At which biaxial strain in the (010) plane does Mg3ZnO4 (Pmm2) have a minimum direct gap of 4.55 eV? A deviation of up to 0.01 eV is accepted. The search uses HSE06@PBE calculations run in GPAW 26.7.0. The calculations used structures relaxed earlier with PBEsol. Runs are possible only at the following settings: -1.5, -0.75, 0, +0.75 and +1.5 %.

At 0 %, the first run gives 4.48 eV. The result lies below the target. The direction of change is not yet known. A second run follows at +1.5 %. It gives 4.42 eV. Drawing a straight line through the last two runs puts the target at about -1.75 %. The run is made at -1.5 %, as close as possible. It gives 4.55 eV. The condition is fulfilled. No further runs are needed.